Question: at which biaxial strain in the (0001) plane does the band gap of MgBr2 (CdI2 type) reach 3.697 eV, within 0.010 eV? The answer is obtained from LDA calculations in CP2K 2026.2. Calculations are available only at -1, -0.5, 0, +0.5 and +1 %.

The first run, at 0 %, gives 3.630 eV. The value falls short of the target. One run does not show which way to go, so the next is at +0.5 %, giving 3.565 eV. By a linear estimate from the two latest runs, the target lies at about -0.52 %. The run is made at -0.5 %, the nearest possible setting, and gives 3.694 eV. This meets the target within the tolerance. No further runs were made.